Among 9 crystals of space group Cm we look for a crystal whose minimum direct gap is 1.4 eV to within 0.1 eV. Each candidate is calculated separately with PBEsol, using SIESTA.

Earlier calculations give the following values of volume per atom for the candidates.

| candidate | volume per atom (Å³) |
|---|---|
| La2SiGeO7 | 15.128 |
| Si3Ge3Sn2 | 24.873 |
| MgZnSi2O6 | 10.130 |
| AlGa4As2P3 | 21.561 |
| Sc2Ge2Te4Se | 26.909 |
| Mg2CdHgTe4 | 34.234 |
| Al2SiGeO7 | 10.578 |
| Ga3AlN4 | 11.269 |
| MgZn5O6 | 11.781 |

For crystals of space group Cm, earlier results suggest that a larger volume per atom usually comes with a smaller minimum direct gap, so the choice follows that trend.

For Al2SiGeO7, chosen first, the result is 3.4 eV. The result is above the target. The next candidate should have a larger volume per atom, and AlGa4As2P3 (volume per atom 21.561 Å³) gives 1.4 eV. The search ends here after two runs: this crystal meets the target.